For Al2SeS (single layer), we search for the biaxial strain in its plane that brings the minimum direct gap to 3.48 eV within 0.01 eV. Each run is an HSE06@PBE calculation in GPAW 26.7.0. Before these calculations, the structures were relaxed with a different method, PBEsol. Only the settings 0, +1, +2 and +3 % can be computed, and the search is restricted to these values.

At +3 %, the first calculation gives 3.44 eV. Because the first run already sat at the end of the range and came out too low, every remaining setting lies on one side of it. We therefore continued with +2 % and obtained 3.48 eV. That is close enough to the target of 3.48 eV, and the search stops after two runs.